# On the strain along [0001] under uniaxial stress required for a given density of states near the Fermi level of CoO (R-3m)

The task is to find the strain along [0001] under uniaxial stress at which the density of states near the Fermi level of CoO (R-3m) reaches 0.99 states/eV per atom, within 0.01 states/eV per atom. This is answered by calculations with vdW-DF-cx in SIESTA. All calculations use crystal structures that had previously been relaxed with PBEsol. The settings for which runs can be made are limited to -3.6, -2.4, -1.2 and 0 %. Values between or beyond these cannot be calculated.

The initial calculation at 0 % yields 0.88 states/eV per atom. The first run, at the extreme setting, gave a value that was too low, which leaves only one direction open. The run at −1.2 % comes next and yields 0.91 states/eV per atom. A straight line through the last two runs reaches the target at about −4.4 %. The nearest available setting is −3.6 %, which gives 0.99 states/eV per atom. This is within the tolerance, and the search ends here.